Target: minimum direct gap equal to 2.8 eV within 0.1 eV, among 8 crystals that contain phosphorus. Method revPBE+D3(BJ), code GPAW, one candidate per run. Geometries come from an earlier relaxation with PBEsol. Mean atomic mass is available for all candidates beforehand:

| candidate | structure | mean atomic mass (u) |
|---|---|---|
| Al4GaP5 | Imm2 | 33 |
| BP | wurtzite | 21 |
| Ga2In2AsP3 | Pmm2 | 67 |
| Ga2InAsP2 | P3m1 | 65 |
| AlGa5As2P4 | Cm | 54 |
| ZnP4 | P4_12_12 | 38 |
| Ga5InAs2P4 | Cm | 61 |
| Ga3As2P | Imm2 | 65 |

In crystals that contain phosphorus, the mean atomic mass and minimum direct gap have mostly moved in opposite directions in earlier results: a higher mean atomic mass, a smaller minimum direct gap. That is used to pick the next candidate.

1. I started with Al4GaP5. Result: 1.7 eV.
2. Since the value is too low, a lower mean atomic mass is needed. BP, with 21 u, gives 2.8 eV.

This crystal meets the target within the tolerance. Total: two runs.